Tuning the band gap of MgB2H8 (P4_2nm) by biaxial strain in the (100) plane

The question is: what biaxial strain in the (100) plane brings the band gap of MgB2H8 (P4_2nm) to 5.093 eV, to within 0.005 eV? The calculations use PBEsol in Quantum ESPRESSO. Runs can be done at -1, -0.5, 0, +0.5 and +1 %, and at no other setting.

The first setting tried is 0 %, which gives 5.122 eV. This is too high. One run does not show which direction to go, so a second run is made at +1 %. It gives 5.167 eV. A straight line through the last two runs reaches the target at about -0.64 %. The nearest available setting is -0.5 %, and it gives 5.096 eV. This lies within the tolerance around the target, and the search is complete after three runs.